The density of BiSCl (Pnma) should reach 6.52 g/cm³, within 0.02 g/cm³. The share of S replaced by Se needed for this is found from PBE+D3(BJ) calculations in Quantum ESPRESSO. Calculations are available only at the following settings: 0, 25, 50, 75 and 100 %.

Starting at 25 %, the value comes out as 6.17 g/cm³.

A second run is needed to find the direction, since the value is too low. At 0 % it gives 6.07 g/cm³.

The last step led away from the target. At 50 %, on the other side, the value is 6.25 g/cm³.

The direction was right and the distance too short. At 75 %, the value is 6.37 g/cm³.

Moving further in the same direction, the run at 100 % gives 6.53 g/cm³.

With this value inside the tolerance, the search is complete after five runs.

The complete sequence of runs is summarised below.

| share replaced (%) | density (g/cm³) |
|---|---|
| 25 | 6.17 |
| 0 | 6.07 |
| 50 | 6.25 |
| 75 | 6.37 |
| 100 | 6.53 |